A search over biaxial strain in the (0001) plane for the wanted mean nearest-neighbour distance of Hg2SeS (P3m1)

Which biaxial strain in the (0001) plane brings the mean nearest-neighbour distance of Hg2SeS (P3m1) to 2.5804 Å? We accept anything within 0.0020 Å. To find out, we run r2SCAN in the unnamed code. Nothing between the listed points is computed. The available settings are -3.6, -2.4, -1.2 and 0 %.

First try: 0 %. That gives 2.6054 Å. The value came out too high. What we know is that stretching a crystal usually moves its atoms apart. So -1.2 % is the sensible next step. It gives 2.5937 Å. The last two runs define a straight line. That line reaches the target around -2.6 %. So we go to -2.4 %, which gives 2.5793 Å. That result falls inside the tolerance. The search ends here, with three runs in total.